For MoO3 (P2_1/m), the minimum direct gap depends on the biaxial strain in the (001) plane. We look for the setting that gives 3.67 eV, within 0.02 eV, using TASK in VASP. These results rest on structures relaxed with r2SCAN+rVV10, which is another method than the one used here. Runs can only be made at 0, +1.5, +3 and +4.5 %.

The first run, at 0 %, gives 3.51 eV.

The opening run, at one extreme of the settings, fell short of the target. Because of this, only settings on one side are left. We try +1.5 % next and obtain 3.68 eV. This is within the tolerance of the target, so the search ends after two runs.